Among 9 crystals of two elements, we look for one with a c-axis Drude plasma energy of 5.9 eV, to within 0.1 eV. Calculations use BEEF-vdW in VASP 6.6.1, one candidate per run. For each candidate, the Fermi velocity from earlier calculations is listed here.

```
candidate  structure  mean Fermi velocity (×10⁵ m/s)
Zr2N       CdI2 type                             2.5
Ti2N       CdI2 type                             2.1
Hf2N       CdI2 type                             3.0
Cu2Rh      CdI2 type                             3.5
Ta2Ru         I4/mmm                             3.7
CuPt2         I4/mmm                             3.4
RuMo2         I4/mmm                             3.8
Nb2Ru         I4/mmm                             3.9
Cu2Ir      CdI2 type                             4.0
```

Earlier results for crystals of two elements point to a trend. A higher Fermi velocity mostly comes with a higher c-axis Drude plasma energy, so we pick candidates accordingly.

First up is Ta2Ru, which gives 4.6 eV.

That's too low, so next is a crystal with a higher Fermi velocity: Cu2Ir, at 4.0 ×10⁵ m/s. It gives 5.8 eV.

That matches the target within the tolerance. This crystal is the one we were looking for.